Target: a volume per atom of 7.22 Å³ for VB2 (P6/mmm), within 0.01 Å³. The setting varied is biaxial strain in the (0001) plane, and each run uses LDA in CP2K 2026.2. Only the following settings can be calculated: -2.4, -1.6, -0.8 and 0 %.

Starting at 0 % gives 7.47 Å³. So far the value is too high. It is known that stretching a crystal usually gives it more volume. Accordingly, -1.6 % is tried next and gives 7.30 Å³. A straight line through the last two runs reaches the target at about -2.35 %. The nearest available setting is -2.4 %, which gives 7.22 Å³. That is close enough to 7.22 Å³, and the search finishes here.

The table below gives every run, in chronological order.

```
strain (%)	volume per atom (Å³)
0	7.47
-1.6	7.30
-2.4	7.22
```